Finding a crystal with a wanted minimum direct gap among crystals that contain germanium

In this example, the question is which of 11 crystals that contain germanium has a minimum direct gap of 2.5 eV, within 0.1 eV. We calculate the minimum direct gap for one candidate at a time, using vdW-DF-C09 in SIESTA. From earlier calculations we already know the volume per atom of each candidate. The table lists them.

```
candidate           volume per atom (Å³)
Ge2N2O (Cmc2_1)                    13.59
MgGeN2 (R-3m)                       9.75
Ge3Sn3N8 (R3)                      13.06
GeSnN2 (Ima2)                      14.20
SiGeO4 (Cmmm)                       8.81
GeBi2Te2Se2 (R3m)                  29.78
GeSnBi4Se8 (C2/m)                  27.36
GeSnBi4Te8 (Cm)                    32.64
Ge5SnN8 (Pm)                       13.14
ScTaGe2O6 (Fm-3m)                  12.76
Li2ZnGeTe2Se2 (P1)                 26.65
```

Earlier results for crystals that contain germanium show that those with a larger volume per atom mostly have a smaller minimum direct gap. We can use this to guide the choice.

We begin with GeSnN2. Its calculated minimum direct gap is 1.5 eV.

This is too low, so a crystal with a smaller volume per atom is taken next: SiGeO4, with 8.81 Å³. It gives 2.5 eV.

That value is close enough to the target of 2.5 eV, and this crystal is the one the search was after. It took two runs.